One candidate at a time, LDA calculations in Quantum ESPRESSO are used to find which of 8 nitrogen-doped crystals that contain oxygen reaches a substitution energy of 5.765 eV, to within 0.100 eV.

For reference, the distance to the site's neighbours of each candidate, known from previous calculations, is tabulated here.

| candidate | crystal structure | defect | mean distance to neighbours (Å) |
|---|---|---|---|
| Zr3HfO8 | Pmm2 | N-doped, cell of 24 atoms | 2.42 |
| SrNbO3 | P4/mbm | N-doped, cell of 30 atoms | 1.95 |
| HfSn3O8 | C2/m | N-doped, cell of 24 atoms | 2.09 |
| Cu2O | Pn-3m | N-doped, cell of 24 atoms | 1.77 |
| SrO | rock salt | N-doped, cell of 32 atoms | 2.56 |
| ZrTiPb2S2O4 | I4mm | N-doped, cell of 30 atoms | 2.04 |
| VO2 | P4_2/mnm | N-doped, cell of 24 atoms | 1.84 |
| NbAlO4 | Cmmm | N-doped, cell of 24 atoms | 1.96 |

Previous results show that, for nitrogen-doped crystals that contain oxygen, the distances to the site's neighbours and substitution energies mostly rise together: a larger distance to the site's neighbours goes with a higher substitution energy. The choice was made accordingly.

For N-doped HfSn3O8, taken first, the substitution energy is found to be 4.786 eV. This is too low, so a crystal with a larger distance to the site's neighbours is taken next: N-doped Zr3HfO8, with 2.42 Å. It gives 5.784 eV. This matches the target within the tolerance, and the search ends with this crystal.